### Finding a crystal with a set band gap among crystals that contain nitrogen

Among 10 crystals that contain nitrogen, we looked for a band gap of 0.77 eV to within 0.04 eV, calculating one candidate at a time with LDA in Quantum ESPRESSO 7.5. The structures used here had been relaxed beforehand with r2SCAN. The candidates and their already known mean atomic masses were as follows.

```
candidate	mean atomic mass (u)
HfTiCN (I-4m2)	63
AlGa4In3N8 (Pm)	48
WMo7N8 (P3m1)	60
TaNbN2 (P3m1)	75
Hf2TiVN4 (P4mm)	64
YScIn2N4 (P4mm)	52
In6As5N (P31m)	90
B3As2N (Imm2)	33
AgNO3 (R-3c)	34
Y2Al3N5 (Immm)	33
```

For crystals that contain nitrogen, earlier results indicated that the band gap is mostly smaller where the mean atomic mass is higher. The choice was guided by this.

A first calculation for YScIn2N4 gave 0.52 eV.

Too low. The next candidate, AlGa4In3N8, had a lower mean atomic mass of 48 u and came out at 0.77 eV.

The result was within the tolerance, and the search ended with this crystal.